**The strain along [010] under uniaxial stress at which W6Mo (Fmmm) reaches the wanted density**

We looked for the strain along [010] under uniaxial stress that brings the density of W6Mo (Fmmm) to 18.04 g/cm³, with a tolerance of 0.01 g/cm³, using r2SCAN+rVV10 in VASP. Our choice was restricted to the settings we could actually run, which were -0.75, 0, +0.75 and +1.5 %.

At 0 %, the result is 18.17 g/cm³. Since stretching a crystal usually lowers its density and our value was too high, it made sense to try +1.5 % next. That run gave 18.04 g/cm³. That is within the tolerance, so the search stops here.